The strain along [11-20] under uniaxial stress is sought at which MgSnO3 (R32) has a density of 5.391 g/cm³ within 0.005 g/cm³. Each run is a PET-OMat-S calculation in UPET. Calculations are available only at -2.4, -1.2, 0, +1.2 and +2.4 %.

A first run at 0 % yields 5.421 g/cm³.

Because stretching a crystal usually lowers its density, a value that is too high calls for a move to +1.2 %. That setting gives 5.393 g/cm³.

The target 5.391 g/cm³ is met within the tolerance, which ends the search after two runs.